Target: formation energy of -0.725 eV/atom, within 0.100 eV/atom, among 10 crystals that contain tungsten. Method LDA, program VASP, one candidate per run.

From earlier calculations, the mean nearest-neighbour distance is available for every candidate. These values are tabulated below.

| candidate | mean nearest-neighbour distance (Å) |
|---|---|
| TiV2WO8 (Cmmm) | 1.9149 |
| W3MoO12 (Cmmm) | 1.8906 |
| TaWSiC (R3m) | 2.2554 |
| AgIrWMo (Pmm2) | 2.7359 |
| WSi2 (fluorite) | 2.5184 |
| WMo2Si6 (C222) | 2.5438 |
| Ti2WMoO8 (Cm) | 1.8548 |
| VWO5 (Amm2) | 1.8540 |
| TaWMo3P5 (P3m1) | 2.4402 |
| WSiC2 (P6_3mc) | 1.9201 |

The selection was guided by earlier results for crystals that contain tungsten, according to which those with a larger mean nearest-neighbour distance mostly have a higher formation energy.

First run, AgIrWMo: formation energy 0.138 eV/atom. This is too high, so a crystal with a smaller mean nearest-neighbour distance is taken next: WSi2, with 2.5184 Å. It gives 0.475 eV/atom. WSi2 does not follow the rule of thumb: its result moved away from the target. Factors besides the mean nearest-neighbour distance matter. Search continued. To bring the value down, TaWMo3P5 is calculated (mean nearest-neighbour distance 2.4402 Å, smaller): -0.763 eV/atom. With this result the search ends, since this crystal is the one being looked for.